**The biaxial strain in the (0001) plane at which Ti2Ga (P6_3/mmc) reaches a given product of resistivity and mean free path**

To find the biaxial strain in the (0001) plane at which Ti2Ga (P6_3/mmc) has a product of resistivity and mean free path of 11.1 ×10⁻¹⁶ Ω m² (within 0.1 ×10⁻¹⁶ Ω m²), calculations were run with PBEsol using VASP. The settings covered by the runs are -4.5, -3, -1.5 and 0 %. No other settings can be checked with this data.

The first setting tried is 0 %, and the result is 10.1 ×10⁻¹⁶ Ω m². The search started at one end of the available settings. That first value is too low, so the remaining candidates all lie on one side, and -3 % comes next. Its result is 11.1 ×10⁻¹⁶ Ω m². The result is within the tolerance, so the search stops here.